Target: a minimum optical phonon frequency of 29 cm⁻¹, within 4 cm⁻¹, among 11 crystals of four elements. Candidates are calculated sequentially with PET-OMat-S+D3(BJ) in UPET. Each candidate's bulk modulus has already been calculated. The values are summarised in the table below.

| candidate | bulk modulus (GPa) |
|---|---|
| ZnHg4Se3S2 (Imm2) | 52 |
| Sc2Sb2Te3S3 (Cm) | 34 |
| ZrVSnS6 (P3m1) | 40 |
| Cd2HgTe2S (Imm2) | 44 |
| AlGaB2N4 (Cm) | 250 |
| ZrSn2Se2S4 (P3m1) | 40 |
| Mo2TeSeS2 (Cm) | 61 |
| BiSb3Te3S3 (R3m) | 32 |
| Al8Te4Se3S (P3m1) | 28 |
| ZnHg2SeS2 (P3m1) | 56 |
| Al2Ga4Sb3As3 (P3m1) | 59 |

The search draws on a trend seen in earlier results for crystals of four elements, where a higher bulk modulus mostly comes with a higher minimum optical phonon frequency.

First, ZrSn2Se2S4 is calculated, giving 24 cm⁻¹. Since the value is too low, Cd2HgTe2S is tried next because of its higher bulk modulus of 44 GPa. Its result is 17 cm⁻¹. The rule of thumb fails for Cd2HgTe2S, whose result lies further from the target. The bulk modulus alone does not decide the outcome, and the search carries on. Since the value is too low, ZnHg2SeS2 is tried next because of its higher bulk modulus of 56 GPa. Its result is 23 cm⁻¹. The last result is short of the target, so the search moves to Mo2TeSeS2, which has a higher bulk modulus (61 GPa). It returns 110 cm⁻¹. Since the value is too high, Al2Ga4Sb3As3 is tried next because of its lower bulk modulus of 59 GPa. Its result is 29 cm⁻¹. The result for Al2Ga4Sb3As3, 29 cm⁻¹, lies close enough to 29 cm⁻¹, and the search ends after five runs.